Which of 10 crystals of two elements has a volume per atom of 10.6 Å³ within 0.9 Å³? To answer this, candidates were calculated one after another using PBE as implemented in the unnamed plane-wave code.

The following table gives the known mean atomic mass for every candidate.

```
candidate   structure  mean atomic mass (u)
BaS              P3m1                 84.70
NaB12          I4/mmm                 11.75
Li2B           P4/mmm                  8.23
Cs4Au           Im-3m                145.72
Cu3Re          P4/mmm                 94.21
Si2Sn          I4/mmm                 58.29
Ir5Ru           P-3m1                177.03
HfBr           P6/mmm                129.20
HfRe3      Cu3Au type                184.28
Be7S           P4/mmm                 11.89
```

Among crystals of two elements, a higher mean atomic mass has in earlier results mostly gone with a larger volume per atom. The selection of candidates was guided accordingly.

For Cu3Re, taken first, the result is 12.8 Å³. Being above the target, this result points to a lower mean atomic mass. BaS, with 84.70 u, was therefore calculated next and gives 32.8 Å³. That BaS lies further from the target than expected shows that the mean atomic mass is not all that matters. Since the result is too high, a candidate with a lower mean atomic mass was selected, namely NaB12 (11.75 u), which gives 9.1 Å³. The last two results, connected by a straight line, point to a mean atomic mass of around 16.37 u. Of those remaining, Be7S lies nearest at 11.89 u and yields 10.5 Å³. This crystal is therefore the one sought, and the search ends here.